At which compressive stress along z does the volume per atom of MoP (P-6m2) reach 14.45 Å³, within 0.01 Å³? We answer this with PBE calculations in the unnamed code. Runs are possible only at -3, -1, 0 and 8 GPa.

At −1 GPa, the first run gives 14.55 Å³. This lies above the target. A second setting, −3 GPa, is tried to find the direction. The result is 14.57 Å³. A linear estimate from the last two runs puts the target near 9.0 GPa. We run at 8 GPa, the closest setting, and get 14.44 Å³. The result meets the target of 14.45 Å³ within the tolerance. The search ends after three runs.

The full list of runs is given below, in run order.

```
stress (GPa)  volume per atom (Å³)
−1                           14.55
−3                           14.57
8                            14.44
```